The aim was to find, among 9 crystals that contain hafnium, one whose bulk modulus is 90.30 GPa to within 3.00 GPa, calculating candidates one after another with SevenNet-l3i5+D3(BJ) in SevenNet. Earlier calculations provide the mean nearest-neighbour distance for the candidates, as summarised in the table.

```
candidate    structure  mean nearest-neighbour distance (Å)
RbHf2AlS4O2       Cmmm                                2.248
Hf4SeS7           P3m1                                2.541
ZrHfPb2O6          R3m                                2.126
HfZn2SnO6           R3                                2.014
HfSe2        CdI2 type                                2.669
HfSi2PbN4O2         P1                                1.783
Ba2Hf7S16          R-3                                2.574
HfS2         CdI2 type                                2.537
Zr3HfS8           R-3m                                2.549
```

In earlier results for crystals that contain hafnium, the bulk modulus was mostly lower where the mean nearest-neighbour distance was larger. The search uses this as a guide.

The first candidate is Zr3HfS8, whose bulk modulus comes out as 42.66 GPa. The result is under the target, so the next choice was RbHf2AlS4O2, with its smaller mean nearest-neighbour distance of 2.248 Å. It gives 92.22 GPa. The target, 90.30 GPa, is thus matched within the tolerance, and the search ends with this crystal after two runs.